The target is a mean nearest-neighbour distance of 2.433 Å for MoSeS (C2/m), with a tolerance of 0.001 Å. We vary the biaxial strain in the (100) plane and compute each setting with LDA in CP2K 2026.2. We restrict the calculations to the settings -2, -1, 0, +1 and +2 %, since the setup admits no others.

Starting at -2 %, we find 2.413 Å. So far the value is too low. We know that stretching a crystal usually moves its atoms apart. The next run therefore uses 0 % and returns 2.425 Å.

A straight line through the last two runs reaches the target at about +1.3 %. The nearest available setting is +1 %, and it gives 2.431 Å. The value moves toward the target but falls short, so we go further, to +2 %, and obtain 2.438 Å. The target of 2.433 Å lies between the results for the neighbouring settings +1 % and +2 %, but neither result falls within the tolerance. The closest is +1 % with 2.431 Å. A straight line between the two results reaches the target at about +1.3 %.